**Biaxial strain in the (0001) plane as a control parameter for the in-plane stress of Ba6GeTeN2 (P-6m2)**

For Ba6GeTeN2 (P-6m2), the biaxial strain in the (0001) plane required to bring the in-plane stress to 0.619 GPa, within 0.070 GPa, was established by a series of PET-MAD-S 1.6 calculations with UPET 0.3.1. The search is limited to the values -1, -0.5, +0.5 and +1 %, at which calculations can be performed.

A value of −0.719 GPa resulted from the initial run at −1 %. The value obtained so far was too low. Since more stretching needs more tensile stress, the search moved to −0.5 %, which gave −0.352 GPa. The target is reached at about +0.82 % according to a straight line through the last two results. At +1 %, the closest available setting, 0.660 GPa was found. This is within the tolerance, and the search was therefore ended.